Which strain along [100] under uniaxial stress brings the band gap of Si2N2O (Cmc2_1) to 8.04 eV? We accept results within 0.03 eV. Each run is done with GPAW 26.7.0 at the GLLB-SC level. The geometries come from an earlier relaxation with LDA. Runs are only possible at -2.4, -1.2, 0, +1.2 and +2.4 %.

Starting point: -2.4 %. This gives 8.41 eV.

The opening run used one end of the settings. Its value is above what we want. Only the settings on one side can help now. With 0 %, the result is 8.18 eV.

Drawing a straight line through the last two results gives about +1.5 %. The next run is at +1.2 %, the nearest option. The result is 8.04 eV.

That is close enough to 8.04 eV. We stop after three runs.